**Mean nearest-neighbour distance of WTeSe (single layer) as a function of biaxial strain in its plane**

Target: a mean nearest-neighbour distance of 2.6038 Å for WTeSe (single layer), to within 0.0020 Å. Variable: biaxial strain in its plane. Calculations: Stillinger-Weber, LAMMPS 22 Jul 2025. Calculations are available only at 0, +0.75, +1.5 and +2.25 %.

The first run, at +1.5 %, gives 2.6085 Å. The result is too high. The next setting, 0 %, was taken on the side indicated by the fact that stretching a crystal usually moves its atoms apart. It gave 2.5864 Å. Since the results at 0 % and +1.5 % bracket the target, +0.75 % is tried next and gives 2.5975 Å. No available setting reaches 2.6038 Å within the tolerance. The two results that enclose it come from the neighbouring settings +0.75 % and +1.5 %. +1.5 % is the closer one, with 2.6085 Å. Linear interpolation places the target at about +1.18 %.